For YScO3 (R3c), the strain along [0001] under uniaxial stress is sought that gives a minimum direct gap of 6.82 eV to within 0.01 eV. Each setting is evaluated with PBE0 in Quantum ESPRESSO. The crystal structures were relaxed beforehand with r2SCAN. Calculations are available only at -2.25, -1.5, -0.75 and 0 %, so the question can be answered only for these settings.

For the first run, at 0 %, the value obtained is 6.98 eV.

Because the opening run at the extreme end of the range already produced a value above the target, the search could move in one direction only. At -1.5 % the result was 6.82 eV. This lies within the tolerance, and the search ends.